Using r2SCAN+D3(BJ) in the unnamed code, I look for the pressure at which the band gap of H4CSN2 (Pmc2_1) equals 3.59 eV, within 0.02 eV. Runs are available at 0, 1, 2 and 4 GPa and at no other setting.

The first calculation is at 2 GPa. It gives 3.49 eV. This is too low, and one run does not tell me which way to go. So I make a second run at 4 GPa, which gives 3.38 eV. A straight line through the last two runs reaches the target at about 0.2 GPa. The nearest setting available is 0 GPa, and it gives 3.68 eV. The linear estimate from the last two runs is about 1.2 GPa. I use 1 GPa, the nearest available setting, which gives 3.59 eV. That is within the tolerance, which ends the search.